Search among crystals that contain nitrogen for a target formation energy

This search determines which of 9 crystals that contain nitrogen reaches a formation energy of -0.3061 eV/atom within 0.0400 eV/atom. The formation energy is obtained with PBE in VASP, for one candidate per run. Values of volume per atom for all candidates are available from earlier calculations and are given in the table.

| candidate | structure | volume per atom (Å³) |
|---|---|---|
| Sc2CuSnN4 | P-6m2 | 13.62 |
| Ti2TaNbN4 | P2/m | 10.21 |
| Sc6GaN7 | R-3m | 11.28 |
| Mo8N5 | Cmmm | 11.67 |
| Sc6AlIn3N10 | Amm2 | 11.77 |
| Ta3NbN4 | P3m1 | 13.17 |
| Hf2TaNbC2N2 | R3m | 11.55 |
| ScGa2In3N6 | P3m1 | 14.41 |
| Hf2WCN2 | P3m1 | 11.53 |

Selection rule, valid for crystals that contain nitrogen: a larger volume per atom mostly indicates a higher formation energy, according to earlier results. Run 1, Hf2TaNbC2N2: -1.1490 eV/atom. Since the value falls short of the target, the search moves to a larger volume per atom. ScGa2In3N6, at 14.41 Å³, gives -0.3175 eV/atom. The result agrees with the target of -0.3061 eV/atom within the tolerance. This crystal is therefore the one sought, found after two runs.